Sought: which of 9 crystals that contain lead has a bulk modulus of 238.76 GPa, within 3.00 GPa. The bulk modulus is calculated with LDA in Quantum ESPRESSO 7.5, one candidate at a time. Known volume per atom of the candidates, from previous calculations:

| candidate | structure | volume per atom (Å³) |
|---|---|---|
| Pb4SeS3 | Pm-3m | 25.6 |
| Ba3PbSe4 | Pm-3m | 32.7 |
| Y3PbS4 | Pm-3m | 21.1 |
| SrPb3S4 | Pm-3m | 25.1 |
| SiPbO3 | cubic perovskite | 9.9 |
| BaSrPb2O6 | Fm-3m | 15.0 |
| BaPb3Se4 | Pm-3m | 29.3 |
| YPb3S4 | Pm-3m | 23.9 |
| ScPb3S4 | Pm-3m | 23.1 |

Among crystals that contain lead, a larger volume per atom has mostly gone with a lower bulk modulus in earlier results. The choice is guided by this.

BaPb3Se4 is calculated first. Its bulk modulus comes out as 53.64 GPa. To bring the result up, SiPbO3 is calculated next, with a smaller volume per atom of 9.9 Å³. It gives 237.14 GPa. This crystal meets the target. The search was completed in two runs.